At what biaxial strain in the (110) plane does the phonon-limited electron mobility at 300 K of CsAu (CsCl type) reach 140 cm²/(V s), within 2 cm²/(V s)? We answer this with calculations using PBEsol in Quantum ESPRESSO. For the mobility, the bands were fitted to HSE06 in VASP, and the electron–phonon couplings come from a GGA in Quantum ESPRESSO. Only the following settings are available for runs: -1.2, 0, +1.2 and +2.4 %.

The first run, at 0 %, gives 163 cm²/(V s). Too high, but a single point says nothing about the slope. We therefore run at +2.4 %, which gives 141 cm²/(V s). The value falls within the tolerance, so no further runs are needed. In all, the search took two runs.